Which of 10 crystals with the rock-salt structure has a transverse speed of sound of 4.0 km/s within 0.1 km/s? To answer this, the transverse speed of sound was calculated candidate by candidate using MACE-MPA-0 in MACE.

The candidates and their volumes per atom, as obtained in earlier calculations, are as follows.

\begin{tabular}{lr}
\hline
candidate & volume per atom (Å³) \\
\hline
GeS & 20.31 \\
GaN & 9.69 \\
NiS & 13.31 \\
GaP & 16.82 \\
LaAs & 29.84 \\
BaO & 21.84 \\
InN & 12.93 \\
AlP & 16.24 \\
InP & 21.10 \\
ZnS & 16.51 \\
\hline
\end{tabular}

Within crystals with the rock-salt structure, earlier results link a larger volume per atom to a lower transverse speed of sound in most cases. The candidates were chosen on this basis. Starting with ZnS, the transverse speed of sound comes out as 3.1 km/s. Since the value falls short of the target, GaN was taken next because of its smaller volume per atom of 9.69 Å³. The result is 4.0 km/s. This crystal is the one sought, and the search ends after two runs.